Finding the strain along [100] under uniaxial stress at which MnCoNi2 (Pmmm) reaches a wanted maximum atomic spin moment

For MnCoNi2 (Pmmm), we ask which strain along [100] under uniaxial stress gives a maximum atomic spin moment of 2.75 μB, with a tolerance of 0.01 μB, and answer it with PBEsol runs in VASP 6.6.1. Runs can be performed at -3.6, -2.4, -1.2 and 0 %, but not at any intermediate setting.

The first calculation, at 0 %, yields 2.84 μB. The first run used an end setting of the range and gave a value that is too high, so only settings on one side remain. We therefore continue with -2.4 %, which gives 2.76 μB. This lies within the tolerance, which completes the search.